Which of these 15 crystals of three elements has a maximum atomic spin moment of 6.66 μB, within 0.20 μB? To answer that, the candidates were calculated one at a time with PBE+U in VASP.

Previous calculations provide the volume per atom of all candidates, as follows:

| candidate | volume per atom (Å³) |
|---|---|
| Ni6PbO8 (I4/m) | 14.08 |
| GdIn6Ag6 (C2/m) | 21.57 |
| MgNi4O6 (Cmcm) | 9.50 |
| GdCrGe3 (P6_3/mmc) | 18.42 |
| Mn4O3F5 (Imm2) | 12.10 |
| Na14Mn2O9 (P-3) | 14.83 |
| ScFe2O4 (I4_1/a) | 10.84 |
| Cr7SbO12 (Cm) | 10.70 |
| Gd4CoPb8 (Pmm2) | 28.07 |
| EuIn4Pd (Cmcm) | 25.07 |
| CrAg6O5 (Cmcm) | 13.83 |
| CoAg4O3 (Cc) | 15.05 |
| Sr4Mn2O7 (Cmce) | 14.71 |
| Ta2NiO6 (P4_2/mnm) | 11.65 |
| Gd2Ga10Pd (I4/mmm) | 19.63 |

Earlier results for crystals of three elements show that those with a larger volume per atom mostly have a larger maximum atomic spin moment. That gives a sensible way to choose which candidate to try.

Starting with Ni6PbO8, the calculated maximum atomic spin moment is 1.74 μB. That is too low, so the next candidate should have a larger volume per atom: Gd4CoPb8, with a volume per atom of 28.07 Å³. It gives 6.96 μB. A linear estimate from the last two runs gives a volume per atom of roughly 27.27 Å³. The nearest crystal still available is EuIn4Pd (25.07 Å³), with a result of 6.74 μB. That is close enough to 6.66 μB, so the search stops with this crystal.